This search asks which of 9 crystals of the CsCl type reaches a density of 8.60 g/cm³, within 0.30 g/cm³. The density is computed for a single candidate at each step, with PBE+SOC in the unnamed code.

We already have the mean atomic mass for all candidates, as listed below.

```
candidate  mean atomic mass (u)
RbBr                         83
CsBr                        106
OsSi                        109
NaIr                        108
TlBr                        142
TlCl                        120
KZn                          52
KBr                          60
GdO                          87
```

For crystals of the CsCl type, earlier results suggest a simple guide: a higher mean atomic mass usually comes with a higher density. The search begins with KBr, which gives 2.99 g/cm³. We need to go up, so we try a higher mean atomic mass: OsSi at 109 u, which gives 13.97 g/cm³. With the result above the target, the next choice is RbBr, which has a lower mean atomic mass of 83 u. Its result is 3.73 g/cm³. Linear estimate from the last two results: a mean atomic mass of about 95 u. The nearest remaining candidate is GdO, with 87 u, and it gives 10.32 g/cm³. This search ends without a hit. The guiding rule, together with the four runs made, suggests a mean atomic mass somewhere from 83 u to 87 u, yet every candidate left to try sits outside that range. The nearest value came from GdO, at 10.32 g/cm³.